**Selecting a crystal by elastic constant C13 among crystals that contain zirconium**

rev-vdW-DF2 calculations in VASP 6.6.1 are run one candidate at a time to find which of 10 crystals that contain zirconium has an elastic constant C13 of 12.90 GPa, within 0.50 GPa.

For the candidates, earlier calculations provide the volume per atom listed here.

```
candidate,structure,volume per atom (Å³)
ZrHfS4,P3m1,22.5
ZrSeS,P-3m1,23.8
ZrPbBr6,P312,34.6
Zr2SeS3,P-3m1,23.2
ZrS2,P6_3mc,22.7
ZrMo2O8,P-3m1,16.2
Zr2TiVS8,P-3m1,20.1
ZrTe2,CdI2 type,29.7
Zr2Se3S,P-3m1,24.5
ZrSO,P3m1,17.1
```

The choice is guided by earlier results for crystals that contain zirconium: those with a larger volume per atom mostly have a lower elastic constant C13. First, ZrSO is calculated, giving 34.53 GPa. Since the result is too high, ZrTe2 is chosen for its larger volume per atom (29.7 Å³). It gives 13.22 GPa. This matches the target of 12.90 GPa within the tolerance, and after two runs the crystal sought has been found.